The target is a band gap of 0.33 eV for ZrTiS4 (P-3m1), with a tolerance of 0.01 eV, and the setting to be varied is the biaxial strain in the (0001) plane. The calculations are done with r2SCAN in Quantum ESPRESSO. The crystal structures were not relaxed with the method used for the properties but, in a preceding step, with PBE+D3(BJ). Runs can be carried out only at -2.4, -1.2, 0, +1.2 and +2.4 %, so the answer has to be found among these settings.

As a starting point, a run at -2.4 % yields 0.25 eV. The search began at one of the two extreme settings, and the value obtained there was too low. This leaves only the settings on a single side as options, and -1.2 % was run next. It gave 0.30 eV. A linear estimate from the last two points puts the target at roughly -0.5 %. The next run is therefore made at 0 %, the nearest available setting, and gives 0.34 eV. This is within the tolerance, and the search ends here after three runs.